Out of 10 crystals of space group I-42m that contain phosphorus, the search looks for one with a lattice parameter c of 11.04 Å ± 0.06 Å. Each candidate is calculated in turn with LDA in GPAW.

The mean atomic mass, known for all candidates, is given in the table below.

```
candidate  mean atomic mass (u)
Al4AsP3                   34.47
In4BiP3                   95.15
AlIn3P4                   61.92
Ga4As3P                   66.83
Al4As3P                   45.46
In4AsP3                   78.39
In4SbP3                   84.25
Ga3InP4                   55.99
InB3P4                    33.89
NiSi3P4                   33.36
```

Earlier results for crystals of space group I-42m that contain phosphorus show that those with a higher mean atomic mass mostly have a larger lattice parameter c. This guides the choice of the next candidate.

1. Calculated first, In4SbP3 has a lattice parameter c of 11.91 Å.
2. As the result exceeds the target, the next candidate should have a lower mean atomic mass. Ga3InP4, with 55.99 u, yields 11.04 Å.

As the result falls within the tolerance, this crystal is the one the search was for.